The share of O replaced by S is sought at which BaTiO3 (cubic perovskite) has a mean nearest-neighbour distance of 2.4328 Å, with a tolerance of 0.0200 Å. Calculations with MACE-MPA-0 in MACE 0.3.16 decide the question. The set of permitted settings is restricted to 0, 33.3, 66.7, 83.3 and 100 %.

The search begins at 83.3 %, where the value obtained is 2.4630 Å. Since the result lies above the target and one run fixes no direction, a further run is made at 66.7 %. It yields 2.4221 Å. The result lies within the tolerance, so the search ends here.